At which biaxial strain in the (100) plane does the volume per atom of AlGaInAs3 (Imm2) come to 26.1 Å³, within 0.1 Å³? This was determined from PBE calculations in VASP. Runs can only be performed at the following settings: -1.5, 0, +1.5 and +3 %.

At 0 %, a value of 25.5 Å³ is obtained.

The value so far is too low. Since stretching a crystal usually gives it more volume, the next run uses +1.5 %, which gives 26.1 Å³.

The result is close enough to the target of 26.1 Å³, and two runs were needed in total.